# Search over pressure for a prescribed mean nearest-neighbour distance of ReMoSe3S (P3m1)

The question is at which pressure the mean nearest-neighbour distance of ReMoSe3S (P3m1) equals 2.4719 Å, to within 0.0006 Å. It is answered by LDA calculations carried out in SIESTA. Runs are available only at the following settings: 0, 1, 2 and 4 GPa.

First run: setting 2 GPa, result 2.4693 Å. As pressure usually brings the atoms closer together, a value that is too low indicates on which side to continue. The next run uses 1 GPa and yields 2.4721 Å. This is within the tolerance, and the search ends.